We search 16 crystals of four elements for one whose Debye temperature equals 174 K within 20 K. Each candidate in turn gets a calculation with PET-MAD-S 1.6+D3(BJ) in UPET. The following table collects the volume per atom of the candidates, as earlier calculations give it.

| candidate | structure | volume per atom (Å³) |
|---|---|---|
| LiIn3P2Te2 | P-4m2 | 28.45 |
| Y2ScInN4 | R3m | 13.14 |
| Zn3Si2GeN6 | P31m | 10.66 |
| AlCd2AgTe4 | I-42m | 32.25 |
| LiMoBiO6 | Imma | 15.67 |
| Ga4SbAsP2 | I-4 | 22.43 |
| Mg3CdSe2S2 | Cm | 24.69 |
| Ga3In3Sb2N4 | Cm | 17.63 |
| Ba2TiPbO6 | Fm-3m | 14.10 |
| Al6SbAs4P | C222 | 23.16 |
| TaVCdO6 | P-1 | 12.39 |
| AlGaIn2P4 | Pmm2 | 22.59 |
| Al2Ga2InAs5 | Cm | 23.51 |
| AlInSbAs | P3m1 | 28.47 |
| Sc2In2Sb3F3 | C2 | 24.89 |
| BaZnPF | P4/nmm | 19.94 |

To choose among the candidates, the search uses what earlier results show for crystals of four elements, namely that a larger volume per atom mostly comes with a lower Debye temperature. For AlGaIn2P4, the first candidate, the calculated Debye temperature is 357 K. The result lies above the target. We therefore turn to AlCd2AgTe4, whose volume per atom of 32.25 Å³ is larger, and obtain 164 K. So the search ends here, with the crystal it looks for.